A search among crystals that contain sodium for a given effective electron mass

This search looks among 9 crystals that contain sodium for one with an effective electron mass of 0.132 mₑ, within 0.010 mₑ. Candidates are calculated one by one with rSCAN in GPAW.

Earlier calculations give the band gap of each candidate. The table lists these values.

```
candidate          band gap (eV)
Na3Sb (P6_3/mmc)           0.841
Na2Zn3Te4 (P-43m)          1.380
NaAgBrCl (R3m)             2.840
NaCl (rock salt)           5.934
NaLi7O4 (P-43m)            5.180
Na2BrCl (P4/mmm)           5.337
NaLi3I4 (Pm-3m)            4.748
Na4BrCl3 (Pm-3m)           5.618
Na4Br3Cl (Pm-3m)           5.123
```

We choose candidates using a trend in earlier results for crystals that contain sodium. In these, the effective electron mass is mostly larger when the band gap is larger. First, Na4Br3Cl is calculated. The result is 0.345 mₑ. This is too high, so the next candidate has a smaller band gap: NaAgBrCl, with 2.840 eV. It gives 0.324 mₑ. The result is above the target. The next choice is Na3Sb, with a smaller band gap of 0.841 eV. It gives 0.106 mₑ. The last two results, on a straight line, put the target near 1.079 eV in band gap. The nearest remaining candidate, Na2Zn3Te4 (1.380 eV), gives 0.126 mₑ. This crystal is the one we looked for. The search ends here.